Screening crystals that contain sulfur by shear modulus

Which of 10 crystals that contain sulfur has a shear modulus of 20 GPa, within 2 GPa? The shear modulus is calculated for one candidate at a time with PBEsol in VASP 6.6.1.

For each candidate, the volume per atom is already known from earlier calculations. The values follow.

| candidate | structure | volume per atom (Å³) |
|---|---|---|
| ZnSn3S4 | Pm-3m | 21.8 |
| Ba2SrSO6 | Fm-3m | 13.5 |
| Mg4TeSe2S | I-42m | 26.8 |
| BPS3O | P1 | 16.8 |
| Hg4TeSe2S | P4/mmm | 23.6 |
| NiS | zinc blende | 15.3 |
| Pb2SeS | R-3m | 27.0 |
| OsS2 | Pnnm | 15.3 |
| GeS | rock salt | 19.0 |
| W2S5O | I4/mmm | 22.7 |

Among crystals that contain sulfur, those with a larger volume per atom mostly have a lower shear modulus. Earlier results show this. The search uses it.

The search starts with BPS3O, whose shear modulus is 36 GPa. That is too high. The next candidate has a larger volume per atom. It is ZnSn3S4, at 21.8 Å³, and it gives 28 GPa. A straight line through the last two results reaches the target at a volume per atom near 26.8 Å³. The closest candidate still left is Mg4TeSe2S (26.8 Å³), which gives 15 GPa. A straight line through the last two results puts the target at a volume per atom of about 24.9 Å³. Of the candidates left, Hg4TeSe2S is closest, at 23.6 Å³. It gives 20 GPa. This crystal matches the target. The search ends after four runs.